**Adjusting the pressure until NaI (rock salt) has the wanted transverse speed of sound**

At what pressure does NaI (rock salt) reach a transverse speed of sound of 1.610 km/s, to within 0.008 km/s? I run PET-OMAD-S calculations in UPET to answer that. I can run the calculations at 0, 0.5, 1, 1.5 and 2 GPa and at no other settings.

My first run is at 0 GPa. It gives 1.517 km/s. A value below the target came from the very first run, which used an extreme setting. Only the settings on the opposite side are left, and 1 GPa is tried next, giving 1.606 km/s. That result is close enough to 1.610 km/s, and the search ends after two runs.